I want to know at which pressure the band gap of GaIn3Se3S (P3m1) comes to 1.045 eV, within 0.009 eV. To find out, I run r2SCAN+rVV10 calculations in VASP 6.6.1. I can only run the calculation at the following settings: 0, 2, 4 and 8 GPa.

At 0 GPa the calculation gives 0.903 eV. At the extreme setting I started from, the result was too low. With just one direction left open, 4 GPa is next, and it gives 1.020 eV. Going in the same direction, I try 8 GPa next, since the last step did not go far enough. It gives 1.065 eV. The search ends without a match. 4 GPa and 8 GPa are neighbouring settings whose results bracket 1.045 eV, yet both miss the tolerance. I report 8 GPa as the closest, at 1.065 eV, and a linear interpolation puts the target near 6.2 GPa.